A volume per atom of 24.235 Å³, to within 1.000 Å³, is the aim of a search among 13 crystals of space group I-42m. Candidates are calculated one at a time with MACE-MPA-0 in MACE. Each candidate is listed below with its mean atomic mass, known in advance.

| candidate | mean atomic mass (u) |
|---|---|
| ZrHf3O8 | 62.89 |
| Tl2CdSnTe4 | 143.78 |
| Al2CuAgTe4 | 91.97 |
| Zr2HfSnO8 | 50.64 |
| ZrGe3O8 | 36.43 |
| Zr3HfSe8 | 90.33 |
| Cu2HgI4 | 119.33 |
| Li2MnSnS4 | 39.47 |
| V2FeCoNi6Pd6 | 75.46 |
| In2CdGeP4 | 67.32 |
| In2CdGeSb4 | 112.72 |
| MnAu2SnS4 | 86.98 |
| SrCaRu2O6 | 42.58 |

Earlier results for crystals of space group I-42m indicate that a higher mean atomic mass mostly comes with a larger volume per atom, and the candidates are chosen with this in mind.

The search starts with Al2CuAgTe4, giving 29.879 Å³. Too high a value is obtained, so the search moves to a lower mean atomic mass. For V2FeCoNi6Pd6, with 75.46 u, the result is 13.055 Å³. Linear estimation from the last two results gives a mean atomic mass of about 86.43 u. The nearest remaining candidate, MnAu2SnS4 (86.98 u), is calculated and gives 22.911 Å³. The last two results, joined by a straight line, suggest a mean atomic mass of about 88.53 u. Among those left, Zr3HfSe8 (90.33 u) is closest, and it gives 24.611 Å³. The target value of 24.235 Å³ is reached with this crystal, after four runs in total.